Task: find the share of Ga replaced by In at which AlGa3P4 (Pmm2) has a mean nearest-neighbour distance of 2.38 Å (tolerance 0.01 Å). Method: PBE, in VASP 6.6.1. Restriction: the setting is limited to 0, 33.3, 50, 83.3 and 100 %.

First run, at 50 %: 2.42 Å. Since the value is too high and one run cannot show the direction, the next run is at 33.3 %. It gives 2.41 Å. Continuing in the same direction, to 0 %: 2.38 Å. This is close enough to the target, and the search ends here after three runs.

Each run described above appears below, listed in the order it was made.

| share replaced (%) | mean nearest-neighbour distance (Å) |
|---|---|
| 50 | 2.42 |
| 33.3 | 2.41 |
| 0 | 2.38 |